Finding the pressure at which AlGa2Sb3 (Imm2) reaches a target maximum zone-centre phonon frequency without LO shift

We determine at what pressure the maximum zone-centre phonon frequency without LO shift of AlGa2Sb3 (Imm2) comes to 358.51 cm⁻¹ within a tolerance of 2.00 cm⁻¹. The calculations are carried out with PET-MAD-S 1.6+D3(BJ) in UPET. Only the settings 0, 1.5, 3, 4.5 and 6 GPa are admissible in the runs, which means that the search proceeds over these values alone.

At 0 GPa, the starting point of the search, the result is 320.81 cm⁻¹.

With the first run placed at the outermost setting and its result below the target, every remaining candidate lies on one side. The next step is 3 GPa, and it gives 341.54 cm⁻¹.

A straight line through the last two runs reaches the target at about 5.5 GPa. The nearest available setting is 6 GPa, and there the calculation gives 359.84 cm⁻¹.

The result therefore agrees with the target of 358.51 cm⁻¹ within the tolerance, and no further runs are needed.